The target here is a minimum optical phonon frequency of 230.3 cm⁻¹ for ScAl3O6 (R3), accepted within 1.0 cm⁻¹. Runs at different values of the strain along [0001] under uniaxial stress are calculated with rigid-ion Morse in LAMMPS until one meets it. Calculations are possible at 0, +1.2, +2.4 and +3.6 %. Settings in between these values are not covered.

Starting at 0 %, the calculation returns 238.7 cm⁻¹.

With the first run at the edge of the available settings already too high, the search can only continue in one direction. It proceeds to +2.4 %, where the result is 221.3 cm⁻¹.

A straight line through the last two runs reaches the target at about +1.2 %. The nearest available setting is +1.2 %, which gives 230.7 cm⁻¹.

With this result inside the tolerance, the workflow stops, having used three runs in total.